It was to be determined which of 11 crystals of space group I-4 has an effective electron mass of 0.854 mₑ within 0.030 mₑ. Candidates were calculated one after the other using GPAW at the WC level. The calculations were based on structures relaxed in advance with PBEsol. The table below gives the band gap of each candidate, as obtained in earlier calculations.

| candidate | band gap (eV) |
|---|---|
| SiGeS4 | 2.2 |
| LiIn2AgS4 | 1.2 |
| In5AsP4 | 0.3 |
| Zn5Te4Se | 1.2 |
| LiIn2AgSe4 | 0.8 |
| GeCS4 | 1.7 |
| BPO4 | 7.8 |
| GeSnS4 | 2.0 |
| Cd5Te4Se | 0.6 |
| HfZnCu2Se4 | 1.0 |
| LiIn2AgTe4 | 0.8 |

Since, for crystals of space group I-4, a larger band gap has mostly been accompanied by a larger effective electron mass in earlier results, candidates are chosen with this in view.

The first candidate was GeSnS4, for which an effective electron mass of 0.347 mₑ was obtained. A result below the target was obtained, so BPO4 was selected, having a larger band gap of 7.8 eV. The calculation gave 0.861 mₑ. This crystal is therefore the one that was sought, and the search is ended.